Calculations with PBEsol in VASP were used to locate the share of Cl replaced by Br at which the formation energy of TiCdCl6 (single layer) came to -1.2146 eV/atom, within 0.0100 eV/atom. Only the settings 0, 16.7, 50, 83.3 and 100 % were available for the calculations.

The starting point was 100 %, with a result of -1.1802 eV/atom. An extreme setting was used first, and its result was too high. This left settings on one side only. Of these, 50 % was calculated next, with a result of -1.2933 eV/atom. A straight line through the last two runs reached the target at about 85 %. The nearest available setting, 83.3 %, gave -1.2182 eV/atom. The result was accordingly accepted as matching the target of -1.2146 eV/atom, and the search was stopped.